**The elastic constant C33 of crystals that contain magnesium: looking for a target value**

The target is an elastic constant C33 of 142.9 GPa, within 10.0 GPa, among 12 crystals that contain magnesium. Calculations with PBE in the unnamed code were done for one candidate at a time.

Values of the formation energy from earlier calculations are available for all the candidates and are listed in the table.

```
candidate,structure,formation energy (eV/atom)
CaMgHf2P4,P4/mmm,-0.9681
Mg3HgSeS3,P3m1,-1.0573
MgBe3O4,P3m1,-2.5525
LiMgP,P-62m,-0.7127
Mg4ZnO5,R-3m,-2.4015
Mg4SiSn3P8,P3m1,-0.2614
Mg2SiGeO6,R3,-2.3858
LaMgTl,P-62m,-0.3786
Mg2ZrTiS6,R3,-1.3793
MgHgTeSe,P3m1,-0.6254
Mg3ZnSe3S,R3m,-1.1432
MgTiGeSnO6,R3,-2.0721
```

For crystals that contain magnesium, earlier results suggest that a higher formation energy usually goes with a lower elastic constant C33. This trend helped to decide which candidate to try next.

The first candidate is CaMgHf2P4, and its elastic constant C33 comes out as 237.6 GPa. The value is above the target, so the next candidate has a higher formation energy. This is Mg4SiSn3P8 (-0.2614 eV/atom), which gives 98.2 GPa. Based on a straight line through the last two results, the formation energy needed is about -0.4880 eV/atom. The closest remaining candidate is LaMgTl (-0.3786 eV/atom), giving 81.9 GPa. Contrary to the rule of thumb, LaMgTl is further from the target, so other factors besides the formation energy must play a part. The search continues. Since the result is too low, I moved to LiMgP, whose formation energy is lower at -0.7127 eV/atom, and this gives 148.7 GPa. This is close enough to 142.9 GPa to meet the tolerance, so this crystal is the one that was wanted.